For Si3GeO8 (Pmmm), we look for the share of O replaced by Cl that brings the distance to the site's neighbours to 2.453 Å, allowing a deviation of 0.030 Å, and we do so by running PBE calculations in Quantum ESPRESSO 7.5. The calculations, however, can be carried out only at 0, 4.17, 6.25 and 12.5 %, so any answer has to come from among these settings.

The search opens with a run at 6.25 %, which gives 2.172 Å. That lies below the target. With only one run we do not yet know which way to move, so we add a run at 4.17 %, which yields 2.152 Å. The direction was wrong, so we move to the other side, to 12.5 %, and find 2.438 Å. The result therefore lies close enough to the target of 2.453 Å, and we stop after three runs.